**A target volume per atom sought within crystals of space group R3m that contain chlorine**

From a set of 10 crystals of space group R3m that contain chlorine, a crystal with a volume per atom of 37.9 Å³ (tolerance 0.6 Å³) is sought. The calculations are carried out with PBE in Quantum ESPRESSO, for one candidate at a time. The mean atomic mass of each candidate is already known and is listed below.

<table>
<tr><th>candidate</th><th>mean atomic mass (u)</th></tr>
<tr><td>Y2ClF</td><td>58.1</td></tr>
<tr><td>KNaLi2I2Cl2</td><td>50.1</td></tr>
<tr><td>Hg2BiCl</td><td>161.4</td></tr>
<tr><td>SrCaBr3Cl</td><td>67.1</td></tr>
<tr><td>RbClO3</td><td>33.8</td></tr>
<tr><td>KClO3</td><td>24.5</td></tr>
<tr><td>CsClO3</td><td>43.3</td></tr>
<tr><td>Y2Ni3AsCl</td><td>66.3</td></tr>
<tr><td>Hg2AsCl</td><td>127.9</td></tr>
<tr><td>BaHfGeCl</td><td>106.0</td></tr>
</table>

In earlier results for crystals of space group R3m that contain chlorine, those with a higher mean atomic mass have, for the most part, a larger volume per atom. The selection of candidates takes this into account.

1. For the first candidate, KClO3, the calculation yields 18.0 Å³.
2. Too low. The search turns to Hg2BiCl, whose mean atomic mass of 161.4 u is higher, and finds 38.2 Å³.

With this result inside the tolerance, the crystal sought has been found after two runs.